Question: at which biaxial strain in the (001) plane does the strain normal to the plane of Li2GaRh (F-43m) reach 4.22 %, within 0.40 %? We answer this with PBEsol calculations in VASP. The list of possible settings is fixed: -3, -1.5, +1.5 and +3 %. Runs at other settings are not possible.

The first run, at +3 %, gives −3.46 %. The last result is too low. The relevant physics is that a crystal that is stretched in a plane usually gets thinner across it. −1.5 % lies on the side this suggests. Its result is 2.01 %. The last two runs suggest, by a straight line, a setting of about −3.3 %. The closest we can use is −3 %. It gives 4.50 %. That is close enough to 4.22 %. We stop after three runs.